At what thickness of a film with (100) faces does the mean nearest-neighbour distance of Ti2N (rutile) reach 2.0655 Å, within 0.0020 Å? Calculations with PBE in the unnamed code answer this. The settings that can be computed are 5, 9.9, 14.9 and 19.8 Å.

The search starts at 9.9 Å. The result there is 2.0531 Å. The value is below the target. A second run at 14.9 Å is needed to find the direction. It gives 2.0606 Å. Still short of the target, though the last step helped. The search goes on to 19.8 Å. There the value is 2.0647 Å. That is within the allowed distance from 2.0655 Å. The search is complete.